Problem: determine the shear strain between [100] and [001] that gives Ba3HfTi2O9 (P4/mmm) a band gap of 1.676 eV ± 0.005 eV. Method: PBEsol, as run in Quantum ESPRESSO. Calculations are available only at the following settings: 0, +2.25, +4.5 and +6.75 %.

We begin at +4.5 %, which yields 1.739 eV. The target is lower than this. A second run, at +2.25 %, is needed to see in which direction to proceed, and it gives 1.774 eV. The last two results, joined by a straight line, meet the target at about +8.6 %. At +6.75 %, the available setting closest to this, the result is 1.679 eV. This meets the target of 1.676 eV within the tolerance. The search is complete.